**Tuning the volume per atom of Sc3In2N5 (Immm) by share of Sc replaced by Y**

For Sc3In2N5 (Immm), the share of Sc replaced by Y is sought at which the volume per atom equals 13.362 Å³ within 0.100 Å³. All runs use PBE in Quantum ESPRESSO. Of all possible settings, only 0, 33.3, 66.7 and 100 % are covered by calculations.

The first run, at 100 %, gives 14.035 Å³. Too high a value at the very first setting, which lies at one end of the range, leaves settings on one side only. Of these, 33.3 % is tried next and gives 12.745 Å³. A straight line through the last two runs reaches the target at about 65 %. The nearest available setting is 66.7 %, which gives 13.396 Å³. With that, the result lies within the tolerance, and the search stops after three runs.